## Finding the biaxial strain in the (110) plane at which Ba2TiSnO6 (P4/mmm) reaches a target minimum direct gap

Using PBEsol in CP2K, we search for the biaxial strain in the (110) plane at which the minimum direct gap of Ba2TiSnO6 (P4/mmm) equals 2.73 eV to within 0.01 eV. The starting point for these calculations was a set of structures already relaxed with r2SCAN. We should keep in mind that runs are possible only at -2, -1, 0, +1 and +2 %.

At 0 %, the first calculation gives a value of 2.86 eV. Since the result is too high and one point does not reveal the direction, we try -2 % next and obtain 2.89 eV. Since the last step took us away from the target, we try +1 %, on the opposite side, where the calculation gives 2.74 eV. Since this is within the tolerance of the target, the search ends at this point.